Using UPET with PET-OMAD-S, candidates from 13 crystals of space group P4/mmm are calculated one by one until the elastic constant C12 matches 224 GPa within 6 GPa.

From earlier calculations, the volume per atom is already known for each candidate:

| candidate | volume per atom (Å³) |
|---|---|
| Sc5GaAs6 | 19.86 |
| HfNbCN | 11.25 |
| TiGa2Ag | 15.57 |
| Pb4Te2SeS | 30.55 |
| Sr2ScTaO6 | 13.15 |
| Ca2CdCuS4 | 19.89 |
| LaMg4Si3 | 20.97 |
| Ti2AlRu | 14.86 |
| CsBi | 38.00 |
| TaCu | 14.50 |
| LuYAl6 | 18.50 |
| LuBi2BrO4 | 16.89 |
| MgPd | 15.53 |

Earlier results for crystals of space group P4/mmm show that those with a larger volume per atom mostly have a lower elastic constant C12, and this guides the choice. Starting with Sr2ScTaO6, the result is 74 GPa. Too low. A smaller volume per atom is needed, so HfNbCN (11.25 Å³) is next, giving 223 GPa. This crystal matches the target of 224 GPa within the tolerance, so it is the one we were looking for.